### The strain along [001] under uniaxial stress needed for a given minimum direct gap of CaCdBr4 (P2/m)

For CaCdBr4 (P2/m), the question is which strain along [001] under uniaxial stress gives a minimum direct gap of 2.753 eV, with a tolerance of 0.004 eV. The runs use LDA in Quantum ESPRESSO. Structural relaxation was done beforehand with PBE+D3(BJ), a different method from that of the calculations themselves. Calculations are available only at -3, -1.5, 0, +1.5 and +3 %.

The search begins at +1.5 %, which gives 2.691 eV.

Too low so far. A second run at -1.5 % is needed to see which way to go, and it gives 2.751 eV. This meets the target of 2.753 eV within the tolerance, which ends the search.